The search covers 14 crystals that contain ruthenium and looks for a density of states near the Fermi level of 1.24 states/eV per atom ± 0.03 states/eV per atom. Each candidate gets its own LDA calculation in SIESTA 5.4.2. The crystal structures come from an earlier relaxation with PBEsol.

The following list shows the mean atomic mass, known for all candidates.

```
candidate                  mean atomic mass (u)
NiRuSi4 (R-3m)                               45
TiCoNiRu (F-43m)                             67
RuPbO3 (cubic perovskite)                    71
NiPtRu2 (P3m1)                              114
Al4CuRu (P4/mmm)                             45
Al2CoRu (P4/mmm)                             53
Ti2AlRu (Heusler)                            56
TaNbRu2 (P4/mmm)                            119
RuWN (P4/nmm)                               100
Co2NiRu2 (R3m)                               76
CoRu3 (C2/m)                                 91
Zr2RuN (P6_3/mmc)                            74
BaCaRu2O6 (P4/mmm)                           48
Ta4Co4NiRu (P4/mmm)                         112
```

Among crystals that contain ruthenium, earlier results show that a higher mean atomic mass mostly goes with a higher density of states near the Fermi level. This guides the choice. We start with CoRu3. Its density of states near the Fermi level comes out as 1.05 states/eV per atom. The result stays under the target. The next candidate, Ta4Co4NiRu, has a higher mean atomic mass (112 u) and gives 1.22 states/eV per atom. That is within the tolerance, so this crystal is the one sought. The search stops here.